# Crystals of three elements: picking a crystal with the desired formation energy

The task is to find, among 12 crystals of three elements, one whose formation energy is -0.32 eV/atom within 0.06 eV/atom. The formation energy comes from WC calculations in SIESTA, run for one candidate at a time. Earlier calculations give the volume per atom for every candidate, listed below.

\begin{tabular}{lrr}
\hline
candidate & structure & volume per atom (Å³) \\
\hline
WMoS6 & P4mm & 28.77 \\
KNaO & half-Heusler & 18.11 \\
Cd2AsCl & R3m & 27.83 \\
Zn5SeS4 & Cm & 20.21 \\
Cd2SiO4 & I4/mmm & 10.55 \\
ScAuSn & half-Heusler & 22.25 \\
NbSeO & Cmmm & 16.46 \\
Zr2V3Ni & R-3m & 15.55 \\
Sc4In3N7 & R3m & 11.91 \\
BaAgAs & P6\_3/mmc & 27.04 \\
Nb4N2O & P-6m2 & 12.51 \\
PbZrO3 & P4mm & 14.42 \\
\hline
\end{tabular}

Earlier results for crystals of three elements show that those with a larger volume per atom mostly have a higher formation energy. That guides the choice of the next candidate.

The first candidate is NbSeO, with a formation energy of -1.58 eV/atom.

Since the value falls short, a candidate with a larger volume per atom comes next. That is Cd2AsCl (27.83 Å³), which gives -0.33 eV/atom.

The value is acceptably close to -0.32 eV/atom, which makes this crystal the answer.